Pressure required for a given volume per atom in BaHfAl2O6 (P4/mmm)

Calculations with PBEsol in the unnamed code locate the pressure that brings the volume per atom of BaHfAl2O6 (P4/mmm) to 9.87 Å³, within 0.04 Å³. The computed data cover only the settings 0, 5, 10 and 20 GPa.

The search starts at 0 GPa, with 10.35 Å³.
The value so far is too high. Since pressure lowers the volume per atom, the next run uses 5 GPa, which gives 10.11 Å³.
A straight line through the last two runs reaches the target at about 10.0 GPa, and the nearest available setting, 10 GPa, gives 9.89 Å³.
This meets the target of 9.87 Å³: at 10 GPa the value is 9.89 Å³, after three runs.